Biaxial strain in the (001) plane needed for the target volume per atom of DyPtBi (half-Heusler)

At which biaxial strain in the (001) plane does the volume per atom of DyPtBi (half-Heusler) come to 25.84 Å³, within 0.04 Å³? We answer this with PBE calculations in VASP. At present, runs can be done only at -2.25, -1.5, -0.75 and 0 %.

At -2.25 %, the first run gives 25.40 Å³. So far the result is too low, and stretching a crystal usually gives it more volume. The search therefore moves to -1.5 %, giving 25.61 Å³.

A linear estimate from the last two runs puts the target near -0.68 %. We run at -0.75 %, the closest available setting, and get 25.74 Å³. By a straight line through the last two points, the target lies near -0.17 %. At 0 %, the closest available, the result is 25.96 Å³. The search ends without a match. Between the neighbouring settings -0.75 % and 0 % the result crosses 25.84 Å³, but neither falls within tolerance. -0.75 % comes closest, with 25.74 Å³, and a straight line between the two gives about -0.41 %.